Using UPET 0.3.1 with PET-OMAD-S, a series of runs for ReWMo2S8 (single layer) was made to locate the biaxial strain in its plane that gives a mean nearest-neighbour distance of 2.3787 Å to within 0.0010 Å. Runs are restricted to -2.4, -1.2, 0, +1.2 and +2.4 %.

The first run, at 0 %, gives 2.3850 Å.

Because stretching a crystal usually moves its atoms apart, a result that is too high points to -2.4 % as the next setting. That run gives 2.3738 Å.

A straight line through the last two runs reaches the target at about -1.4 %. The nearest available setting is -1.2 %, which gives 2.3791 Å.

This lies within the tolerance, so the search ends here.